Matching a wanted band gap across crystals with the spinel structure

Sought among 11 crystals with the spinel structure: a band gap of 1.327 eV, within 0.200 eV. Candidates are calculated one at a time with PBEsol in the unnamed plane-wave code.

Below are the formation energies of all candidates, as calculated earlier.

| candidate | formation energy (eV/atom) |
|---|---|
| ZnIn2O4 | -1.56 |
| Co2NiSe4 | -0.40 |
| Cr2CdO4 | -1.74 |
| MnGa2O4 | -1.79 |
| Cr2CdS4 | -0.72 |
| ZnNi2O4 | -1.03 |
| ZnAl2O4 | -2.70 |
| Na2WO4 | -2.17 |
| TiFe2O4 | -1.86 |
| ZnGa2O4 | -1.86 |
| Sc2ZnO4 | -2.98 |

Among crystals with the spinel structure, those with a higher formation energy have mostly had a smaller band gap in earlier results, which guides the search. Starting with Co2NiSe4: band gap 0.000 eV. Since the result falls short, the next pick has a lower formation energy: ZnNi2O4 at -1.03 eV/atom, yielding 0.000 eV. Since the target is undershot, the next candidate is ZnIn2O4, whose formation energy is lower at -1.56 eV/atom, and it returns 1.274 eV. This crystal is the one looked for, and the search ends here.